The target is a density of 5.269 g/cm³ ± 0.050 g/cm³ for ZnSe (zinc blende). The share of Se replaced by S is varied and each setting is evaluated with PET-OMAD-S in UPET 0.3.1. Calculations are available only at the following settings: 0, 25, 50, 75 and 100 %.

The first setting, 50 %, yields 4.840 g/cm³. Since the value is too low and its dependence on the setting is unknown, a second point at 25 % is calculated: 5.111 g/cm³. Taking the last two results as linear gives about 10 % for the target. The nearest available setting is 0 %, with 5.356 g/cm³. No setting meets the tolerance. The target of 5.269 g/cm³ lies between the results for 0 % and 25 %, which are neighbouring settings, but neither result is close enough. The closest is 0 %, at 5.356 g/cm³. Linear interpolation between the two places the target at about 9 %.

The table below lists every run in the sequence in which it was carried out.

```
share replaced (%)  density (g/cm³)
50                            4.840
25                            5.111
0                             5.356
```